**In search of the right share of Zr replaced by Sn: the effective hole mass of Zr2Si2SO7 (Cm)**

The aim here is to find the share of Zr replaced by Sn at which Zr2Si2SO7 (Cm) attains an effective hole mass of 0.9 mₑ, to within 0.1 mₑ. The answer comes from calculations with LDA, run in SIESTA. Calculations are available only at the following settings: 0, 25, 50, 75 and 100 %.

Starting at 25 % gives a value of 1.4 mₑ. The value exceeds the target. Since one point alone gives no direction, a further run follows at 50 %, yielding 1.2 mₑ.

Since the value is approaching the target but has not reached it, the following run is at 100 %. It returns 0.9 mₑ. With this result inside the tolerance, the search is complete after three runs.